For Hf2TaSi2 (P4/mbm), which thickness of a film with (100) faces gives a density of states near the Fermi level of 0.838 states/eV per atom within 0.010 states/eV per atom? Calculations with rMS-RPBEl in VASP 6.6.1 decide. All structures were first relaxed with r2SCAN. Runs can be made only at 6.8, 10.2, 13.6 and 16.9 Å.

First result, at 10.2 Å, is 0.715 states/eV per atom. The value is too low. One run does not give the direction, so a second run follows at 6.8 Å: 0.843 states/eV per atom. This is close enough to the target, and the search ends here after two runs.